We want to find the pressure at which B4AsP2N (Amm2) has a volume per atom of 10.172 Å³, within 0.030 Å³. The runs are done with AM05 in VASP 6.6.1. Keep in mind that calculations are available only at 0, 4, 8 and 12 GPa, so the answer has to be one of these settings.

The first run, at 0 GPa, gives 10.627 Å³. So far the result is too high. Recall that pressure lowers the volume per atom. Following that, we try 4 GPa next and obtain 10.399 Å³.

From the last two runs, a linear estimate gives roughly 8.0 GPa. The closest available choice is 8 GPa, where we find 10.192 Å³. The result lies within the tolerance, and we are done.